Picking one of the crystals that contain cadmium by its maximum zone-centre phonon frequency without LO shift

The question here is which of 13 crystals that contain cadmium has a maximum zone-centre phonon frequency without LO shift of 121.87 cm⁻¹, within 20.00 cm⁻¹, where the maximum zone-centre phonon frequency without LO shift is calculated with PBEsol in VASP 6.6.1 one candidate at a time.

Below is the volume per atom of every candidate as obtained in earlier calculations.

\begin{tabular}{lrr}
\hline
candidate & structure & volume per atom (Å³) \\
\hline
MnCdTeSe & R3m & 29.0 \\
CdPb2Te3 & P-3m1 & 31.2 \\
CdSnO3 & R-3 & 13.1 \\
Cd7Si & P4/mmm & 20.5 \\
ZnCd & WC type & 17.7 \\
CdGeN2 & R3m & 13.5 \\
TlCdSbS & R3m & 30.8 \\
CdPbP2 & P-4m2 & 26.5 \\
Li3Cd & Fm-3m & 17.7 \\
CdPb3Te3Se & Pmmm & 30.5 \\
LuCdSn & half-Heusler & 25.6 \\
Cd4SeS3 & P3m1 & 25.6 \\
Cd2TeSe & Pmn2\_1 & 31.1 \\
\hline
\end{tabular}

Among crystals that contain cadmium, a larger volume per atom has mostly gone together with a lower maximum zone-centre phonon frequency without LO shift in earlier results. We use this to choose the next candidate.

For CdSnO3, the first candidate, the calculation yields 595.86 cm⁻¹. That is too high, so a crystal with a larger volume per atom is next: MnCdTeSe, whose volume per atom is 29.0 Å³. It gives 187.19 cm⁻¹. Because the result is too high, we choose Cd2TeSe next, whose volume per atom of 31.1 Å³ is larger. Its value is 181.80 cm⁻¹. The target lies below this value. The next crystal should have a larger volume per atom, and CdPb2Te3, at 31.2 Å³, is chosen. Its result is 118.86 cm⁻¹. This is the crystal we were looking for, so the search ends here, after four runs.